Calculations with PBE in VASP 6.6.1, one candidate at a time, are used to find which of 13 scandium-doped crystals that contain carbon has a change in volume per atom of 0.376 %, within 0.070 %.

Before the search, we gather the distance to the site's neighbours of each candidate from earlier calculations into a table.

```
candidate   crystal structure                                                                defect  mean distance to neighbours (Å)
HfC                 rock salt                                            Sc-doped, cell of 32 atoms                            2.345
Hf2TaWC3                  R3m                                            Sc-doped, cell of 28 atoms                            2.284
Si3SnC4                  P3m1  Sc-doped, +1.5% biaxial strain in the (0001) plane, cell of 32 atoms                            2.156
HfTi2C3                 P-3m1                                            Sc-doped, cell of 24 atoms                            2.289
ZrSiC2                   P3m1                                            Sc-doped, cell of 32 atoms                            2.173
HfTaNbC3                P-3m1                                            Sc-doped, cell of 36 atoms                            2.314
YB2C2                  P4/mbm                                            Sc-doped, cell of 40 atoms                            2.675
HfNb3Al2C2               P3m1                                            Sc-doped, cell of 32 atoms                            2.258
TaNbC2                   R-3m                                            Sc-doped, cell of 28 atoms                            2.274
TiSiC2                   P3m1                                            Sc-doped, cell of 36 atoms                            2.185
ZrNb3C4                  R-3m                                            Sc-doped, cell of 32 atoms                            2.287
Zr3HfCN3                  R3m                                            Sc-doped, cell of 32 atoms                            2.330
Ti8C5                    R-3m                                            Sc-doped, cell of 26 atoms                            2.252
```

Since earlier results for scandium-doped crystals that contain carbon show the change in volume per atom mostly falling as the distance to the site's neighbours rises, we choose candidates with this in mind.

We start with Sc-doped TiSiC2. The calculation gives 1.129 %. This is too high, so we turn to a crystal with a larger distance to the site's neighbours: Sc-doped HfTaNbC3, with 2.314 Å. It gives -0.052 %. Drawing a straight line through the last two points, we expect the target near a distance to the site's neighbours of 2.267 Å. The closest remaining candidate is Sc-doped TaNbC2, at 2.274 Å, which yields 0.379 %. That matches the target of 0.376 %, and the search is complete.